### Control of volume per atom in RbAsF6 (R-3) by strain along [0001] under uniaxial stress

This memo describes a search for the strain along [0001] under uniaxial stress at which RbAsF6 (R-3) has a volume per atom of 18.13 Å³, with a tolerance of 0.02 Å³. The calculations use MACE-MPA-0 in MACE. Calculations are available only at the following settings: -2.4, -1.6, -0.8 and 0 %.

An initial run is made at 0 % and gives 18.17 Å³. At this stage the result is too high. It is known that stretching a crystal usually gives it more volume. The search therefore moves to -1.6 %, where the value is 17.99 Å³.

Since the target is bracketed by the runs at -1.6 % and 0 %, an intermediate setting of -0.8 % is chosen. The result is 18.07 Å³. The search ends without a setting that satisfies the tolerance. Between the adjacent settings -0.8 % and 0 % the result crosses 18.13 Å³, but neither value is close enough. Of the two, 0 % comes closest with 18.17 Å³. Interpolating linearly, the target would be reached at about -0.32 %.